I wanted to find the biaxial strain in the (0001) plane at which GaBPN (P3m1) has a density of 4.600 g/cm³ (tolerance 0.010 g/cm³), so I ran VASP 6.6.1 with LAK at several settings. Any run I do has to be at one of -3.6, -2.4, -1.2 and 0 %, as no other settings are possible.

My first run, at 0 %, gave 4.303 g/cm³. The value so far was too low. Since stretching a crystal usually lowers its density, I knew which side to go to, and the next run at −2.4 % gave 4.497 g/cm³. From a linear estimate based on the last two results, the target should lie near −3.7 %. I ran the closest available setting, −3.6 %, and got 4.597 g/cm³. Close enough to the target, so I stopped here.

I have put all of these runs in a table below, in the order they were done.

```json
[
  {"strain (%)": 0, "density (g/cm³)": 4.303},
  {"strain (%)": -2.4, "density (g/cm³)": 4.497},
  {"strain (%)": -3.6, "density (g/cm³)": 4.597}
]
```